**Screening crystals that contain gallium by elastic constant C11**

Among 12 crystals that contain gallium, the aim is one with an elastic constant C11 of 108.82 GPa, within 10.00 GPa. Candidates are calculated one after another with PET-OMAD-S in UPET.

Previous calculations provide the mean nearest-neighbour distance for all candidates, as follows:

| candidate | mean nearest-neighbour distance (Å) |
|---|---|
| AlGa2As3 (P3m1) | 2.453 |
| Ga3InAs4 (P-43m) | 2.486 |
| Al2GaAs3 (I-4m2) | 2.457 |
| Sc6GaN7 (R-3m) | 2.210 |
| GaInN2 (R3m) | 1.995 |
| Al6GaBSb8 (P-42m) | 2.548 |
| LiGaC (half-Heusler) | 2.138 |
| Al2GaSbN4 (P-42m) | 1.979 |
| ScAl2Ga3N6 (P-4m2) | 1.938 |
| GaSb (zinc blende) | 2.646 |
| Al3Ga3WO12 (R3) | 1.891 |
| Li2GaRh (F-43m) | 2.559 |

Earlier results for crystals that contain gallium show that those with a larger mean nearest-neighbour distance mostly have a lower elastic constant C11. I used this to choose the candidates.

First candidate: GaSb, giving 70.71 GPa. Below the target. Li2GaRh has a smaller mean nearest-neighbour distance, 2.559 Å, and gives 112.35 GPa. That meets the target of 108.82 GPa, and the search stops after two runs.